This search asks which of 13 crystals that contain tantalum has a longitudinal speed of sound of 5.4 km/s, within 0.1 km/s. We calculate the longitudinal speed of sound with r2SCAN in the unnamed code, one candidate at a time.

Each candidate comes with a known mean atomic mass, listed below.

\begin{tabular}{lr}
\hline
candidate & mean atomic mass (u) \\
\hline
TaNbW2 (P4/mmm) & 160.4 \\
TaC (zinc blende) & 96.5 \\
TaNb2C3 (P-3m1) & 67.1 \\
HfTaC2 (P4/nmm) & 95.9 \\
TaVC (P3m1) & 81.3 \\
TiTaC2 (P4/mmm) & 63.2 \\
TaAlPt2 (P4/mmm) & 149.5 \\
TaNbCN (Pmm2) & 75.0 \\
TaNbC2 (P-4m2) & 74.5 \\
TaNbMo2 (Cmm2) & 116.4 \\
Zr2HfTaN4 (P-6m2) & 74.7 \\
Ta2NbC3 (P-3m1) & 81.8 \\
Ta2Nb3 (R-3m) & 128.1 \\
\hline
\end{tabular}

Among crystals that contain tantalum, a higher mean atomic mass mostly goes with a lower longitudinal speed of sound, according to earlier results. The search uses this to pick candidates.

The first candidate is TaC, with a longitudinal speed of sound of 5.6 km/s. That is too high, so the next candidate has a higher mean atomic mass: TaNbMo2, at 116.4 u. It gives 5.4 km/s. This crystal meets the target, and the search ends.